Here we search among crystals. There are 13 crystals of space group R3 to choose from. We want a minimum optical phonon frequency of 76.8 cm⁻¹ (within 5.0 cm⁻¹). Each calculation uses SevenNet 0.13.0 with SevenNet-0 and covers one candidate. Earlier calculations give the bulk modulus of each candidate. They are listed below.

| candidate | bulk modulus (GPa) |
|---|---|
| ZnPdPb2O6 | 104.36 |
| Sc2TiBiO6 | 131.08 |
| ZrTiMn2O6 | 133.44 |
| GaIn2BiSe6 | 48.14 |
| Li2NbVO6 | 88.03 |
| Sc2GaInS6 | 76.26 |
| Li2TaPO6 | 173.61 |
| Zr3Ge3N8 | 144.40 |
| Li2HfWO6 | 120.05 |
| ScAl2InO6 | 170.92 |
| Sc2GaInSe6 | 61.00 |
| In3AsO6 | 98.04 |
| In6AsP5 | 54.95 |

We can use a trend seen in crystals of space group R3. Those with a higher bulk modulus mostly have a higher minimum optical phonon frequency.

The first candidate is Sc2GaInSe6. Its minimum optical phonon frequency comes out at 41.0 cm⁻¹. With the result below the target, the search moved to Li2NbVO6, whose bulk modulus is higher at 88.03 GPa, and obtained 127.3 cm⁻¹. Fit a straight line to the last two points. The target falls at a bulk modulus of roughly 72.21 GPa. We pick Sc2GaInS6 (76.26 GPa), the nearest one left. We get 74.2 cm⁻¹. This crystal is the one we were looking for.